# Minimum direct gap of SnSeS (P3m1) as a function of pressure

We seek the pressure at which SnSeS (P3m1) has a minimum direct gap of 0.993 eV, to within 0.006 eV. The minimum direct gap is calculated with LDA using GPAW 26.7.0. Consider only 0, 0.5, 1 and 1.5 GPa, since runs at any other setting are not possible here.

The run at 0 GPa returns 1.109 eV. At the outermost setting the value is too high. The remaining candidates all lie on one side, and the next is 0.5 GPa. This run gives 1.057 eV. A linear estimate based on the last two runs gives about 1.12 GPa. At 1 GPa, the nearest available setting, the result is 1.020 eV. From the last two runs, a linear estimate gives 1.36 GPa. The run at the nearest setting, 1.5 GPa, yields 0.992 eV. The value is accepted. In total, four runs were made.